## Identifying a crystal with a given minimum direct gap among crystals of space group Amm2 that contain sulfur

We sought to identify which of 8 crystals of space group Amm2 that contain sulfur has a minimum direct gap of 2.0 eV, to within 0.1 eV, by calculating the minimum direct gap of one candidate at a time with HSE06@PBE in GPAW. The geometries were taken from earlier relaxations performed with r2SCAN. The candidates and their known mean atomic masses are listed in the table below.

```
candidate  mean atomic mass (u)
Cd4TeSeS2                 90.04
Li5PS4Cl2                 22.07
Mg3CdSeS3                 45.06
Zr3HfS8                   59.05
MgZn2CdS4                 49.46
Zn3CdSeS3                 60.46
NaLiTa2S6                 58.42
AlGaIn6S8                 65.13
```

For crystals of space group Amm2 that contain sulfur, previous calculations indicate that those with a higher mean atomic mass mostly have a smaller minimum direct gap, and the next candidate was chosen on this basis.

1. Li5PS4Cl2 was calculated first, with a minimum direct gap of 4.0 eV.
2. Since the value was too high, Zn3CdSeS3 was calculated next, its mean atomic mass of 60.46 u being higher. The result was 2.0 eV.

The target is met by Zn3CdSeS3, with a value of 2.0 eV, after two runs.